### Finding the biaxial strain in the (010) plane that gives MnFe2 (Fmmm) the desired Fermi velocity

This section follows a search for the biaxial strain in the (010) plane that brings the Fermi velocity of MnFe2 (Fmmm) to 2.94 ×10⁵ m/s, with a tolerance of 0.01 ×10⁵ m/s, based on PBE runs in Quantum ESPRESSO. Runs are available at -1.6, -0.8, 0, +0.8 and +1.6 % and at no other settings, which means the setting in question can only be one of these.

The initial run is made at 0 % and gives 2.98 ×10⁵ m/s. This is too high, and since one run alone does not show which way to go, a second run is made at +1.6 %, giving 2.94 ×10⁵ m/s. The result is within the tolerance of the target, which concludes the search.